At which biaxial strain in the (001) plane does the band gap of Al2InN3 (Cmc2_1) reach 2.8 eV? A deviation of 0.1 eV is allowed. The runs use HSE06@PBE in GPAW. Before these calculations, the structures were relaxed. The method for that step was PBE. The settings at which a calculation may be performed are restricted to -1.5, 0, +1.5 and +3 %.

Start at 0 %. The result is 3.3 eV. Too high so far. One point cannot show the trend. The next run is at -1.5 %, and it gives 3.4 eV. The last step went the wrong way. So the next run is on the other side, at +3 %. It gives 2.9 eV. The value is close enough to the target. No further runs are needed.